### Setting the mean nearest-neighbour distance of Mn2FeSnC (P4/mmm) by adjustment of the strain along [100] under uniaxial stress

At what strain along [100] under uniaxial stress does the mean nearest-neighbour distance of Mn2FeSnC (P4/mmm) come to 2.087 Å, within a tolerance of 0.001 Å? This is settled by calculations at the PBE level in VASP 6.6.1. Calculations are, however, available only at -1.5, 0, +1.5 and +3 %, so the answer must be drawn from these settings alone.

The calculation at 0 % returns 2.101 Å.

It is known that stretching a crystal usually moves its atoms apart. As the result obtained so far is too high, the search moves accordingly to -1.5 %, where the value is 2.087 Å.

The target of 2.087 Å is thereby met to within the tolerance, and the search stops here.